# Search for the share of Bi replaced by Sn that gives InBi (P4/nmm) the wanted lattice parameter c

Using SIESTA 5.4.2 with WC, a series of runs for InBi (P4/nmm) was made to locate the share of Bi replaced by Sn that gives a lattice parameter c of 4.9097 Å to within 0.0070 Å. Only the settings 0, 6.25, 12.5 and 25 % were accessible in the calculations.

Starting at 25 %, the calculation yields 4.8049 Å. Here the opening run sat at a limit of the range and came out too low. The search therefore turns to the remaining side, where 6.25 % gives 4.9330 Å. Next, 12.5 % is chosen as the available setting nearest to 9.7 %, where a straight line through the last two results meets the target. It gives 4.9073 Å. Since this is within the tolerance, no further runs are needed, and the search is complete after three runs.